**As3N5 (Imm2): setting the minimum direct gap by biaxial strain in the (100) plane**

We want to know at what biaxial strain in the (100) plane the minimum direct gap of As3N5 (Imm2) comes to 1.59 eV, give or take 0.01 eV. To find out, we run PBEsol in VASP. The settings we are able to run are -2.4, -1.2, 0, +1.2 and +2.4 %, and no others.

The first run, at 0 %, gives 1.51 eV. That is too low. One run does not tell us which way to go, so we make a second run at +2.4 %, which gives 1.59 eV. This value is close enough to the target, and we stop after two runs.